Controlling the volume per atom of In8AsP7 (R3) by strain along [0001] under uniaxial stress

At what strain along [0001] under uniaxial stress does the volume per atom of In8AsP7 (R3) reach 23.376 Å³ within 0.020 Å³? Runs with r2SCAN in GPAW settle this. Calculations are available only at -3.6, -2.4, -1.2 and 0 %, so the answer must be chosen from these settings.

The first run, at 0 %, gives 23.772 Å³.

The value so far is too high. Since stretching a crystal usually gives it more volume, the next run uses −2.4 %, which gives 23.503 Å³.

From a linear estimate based on the last two runs, the target should lie near −3.5 %. The run at −3.6 %, the nearest available setting, gives 23.373 Å³.

The target of 23.376 Å³ is thereby reached within the tolerance, after three runs in total.